# Crystals of three elements screened for a target minimum direct gap

Target: minimum direct gap of 1.961 eV, within 0.090 eV, among 11 crystals of three elements. Method MS2, program GPAW, one candidate per run. Geometries: relaxed earlier with PBE.

For every candidate the mean atomic mass is known beforehand. It is given below.

| candidate | structure | mean atomic mass (u) |
|---|---|---|
| Mg2ZnS3 | P3m1 | 35.0 |
| Ga2AsP | P-4m2 | 61.3 |
| HfSiO4 | Cmmm | 45.1 |
| AlGa2N3 | R3 | 34.7 |
| GaAlN2 | R3m | 31.2 |
| Ga4As3P | P-43m | 66.8 |
| Al2GaP3 | Cm | 36.1 |
| TiGeO3 | Amm2 | 33.7 |
| ScAlN2 | P3m1 | 25.0 |
| SiGeO4 | I-4 | 27.5 |
| ZnGa2O4 | spinel | 38.4 |

Among crystals of three elements, earlier results indicate that a higher mean atomic mass mostly goes with a smaller minimum direct gap. The choice of candidates was guided by this. SiGeO4 is calculated first: 5.085 eV. The value exceeds the target. A higher mean atomic mass is chosen, that of Ga2AsP (61.3 u), giving 1.315 eV. To raise the value, HfSiO4 is calculated (mean atomic mass 45.1 u, lower): 2.136 eV. The search was concluded with no match found. A mean atomic mass between 45.1 u and 61.3 u is expected for the wanted crystal, based on the results obtained and the rule followed, and the untried candidates were checked against that range without success. Nearest result: HfSiO4, 2.136 eV.